Which of these 14 crystals that contain vanadium has a density of 17.585 g/cm³, within 0.500 g/cm³? I answered this with PBE calculations in VASP, one candidate after another. The candidates and their mean atomic masses, which are already known:

| candidate | structure | mean atomic mass (u) |
|---|---|---|
| VW3Si4Ge4 | Imm2 | 83.8 |
| Ba2TiVO6 | P4/mmm | 46.9 |
| Nb3VCN3 | Pmm2 | 48.0 |
| VW4 | Fmmm | 157.3 |
| VMn2AlO6 | R3 | 28.4 |
| VPtSi | half-Heusler | 91.4 |
| Sr2VAlO6 | P4/mmm | 34.9 |
| Ta4NbVC2N4 | P3m1 | 79.0 |
| VPt3 | Cu3Au type | 159.0 |
| V2W3N5 | P-6m2 | 72.3 |
| BaSrV2S6 | P-6m2 | 51.9 |
| Ta3VO10 | Pmm2 | 53.8 |
| Nb5VSn2 | P-4m2 | 94.1 |
| HfVC | Pnma | 80.5 |

In earlier results for crystals that contain vanadium, the mean atomic mass and the density mostly rise together, with a higher mean atomic mass usually meaning a higher density. This guides my choice.

1. Starting with V2W3N5, I obtain a density of 12.357 g/cm³.
2. To bring the value up I go to a higher mean atomic mass: Nb5VSn2 at 94.1 u gives 8.557 g/cm³.
3. Nb5VSn2 did not behave as the rule of thumb predicts and moved the value away from the target. I conclude that the mean atomic mass is not everything and continue. To bring the value up I go to a higher mean atomic mass: VPt3 at 159.0 u gives 17.580 g/cm³.

This is the crystal I was looking for.